Among 13 crystals that contain rhodium, one is sought whose density of states near the Fermi level equals 0.43 states/eV per atom within 0.04 states/eV per atom. The candidates are calculated one after the other with TPSS in VASP. Prior to the calculations, each crystal structure had been relaxed with PBEsol.

The mean atomic mass is known for every candidate and is given in the following table.

```
candidate,mean atomic mass (u)
SrRh2P2 (I4/mmm),71.1
Co6NiRh (Pm),64.4
TiRh2W (P4/mmm),109.4
CoRh (WC type),80.9
CrRhS2O2 (Cmmm),41.8
CaRh2P2 (I4/mmm),61.6
RhWS2O2 (Cmmm),63.8
RhMoS2O2 (Cmmm),49.2
CoRh (R-3m),80.9
NiCu2Rh2 (Immm),78.3
RhRu5 (P-6m2),101.4
BaRh2P2 (I4/mmm),81.0
TiNbRh4 (F-43m),92.1
```

Earlier results for crystals that contain rhodium show that those with a higher mean atomic mass mostly have a higher density of states near the Fermi level. This guides the choice of candidates. The first candidate is TiRh2W, whose density of states near the Fermi level comes out as 0.87 states/eV per atom. Since the value is too high, a candidate with a lower mean atomic mass is chosen, namely BaRh2P2 (81.0 u). The calculation gives 0.62 states/eV per atom. The last two results, joined by a straight line, point to a mean atomic mass of about 59.4 u. The nearest candidate left is CaRh2P2 (61.6 u), which gives 0.57 states/eV per atom. The value is too high. Taking RhMoS2O2 next, whose mean atomic mass is 49.2 u and thus lower, gives 0.46 states/eV per atom. The search is thus complete: this crystal meets the requirement within the tolerance.